At which pressure does the change in volume per atom of SiGe (P-6m2) reach -0.77 %, within 0.10 %? This is determined here through SevenNet-0 calculations in SevenNet. Calculations are available only at the following settings: 0.5, 1, 1.5 and 2 GPa.

At 1.5 GPa, the initial calculation yields -2.03 %.
Since the value is too low and the direction is not yet known, 0.5 GPa is tried next. The result is -0.71 %.
With this result inside the tolerance, the search stops.